# Biaxial strain in the (0001) plane as a route to a target strain normal to the plane in Ge (P6_3/mmc)

Calculations with PBE in CP2K serve to find the biaxial strain in the (0001) plane that brings the strain normal to the plane of Ge (P6_3/mmc) to 0.39 %, to within 0.08 %. Calculations are available only at -2.4, -1.2, +1.2 and +2.4 %, so the answer must be chosen from these settings.

The first run, at +1.2 %, gives −0.44 %. It is known that a crystal that is stretched in a plane usually gets thinner across it. The present value is too low, so the search moves to −2.4 % and obtains 0.83 %. A linear estimate places the target at about −1.2 %. At −1.2 %, the nearest available setting, the result is 0.42 %. With this result inside the tolerance, the search stops.